This entry searches for the strain along [0001] under uniaxial stress at which the volume per atom of ScN (P6_3/mmc) is 13.063 Å³, allowing 0.010 Å³. PBEsol calculations in the unnamed code supply the values. The setup allows runs at -3, -2, -1 and 0 %, with no settings in between or beyond these.

I start at 0 %, which gives 13.139 Å³. The value so far is too high. Since stretching a crystal usually gives it more volume, the next run moves to −1 %, which gives 13.068 Å³. The target of 13.063 Å³ is now met within the tolerance, so the search ends after two runs.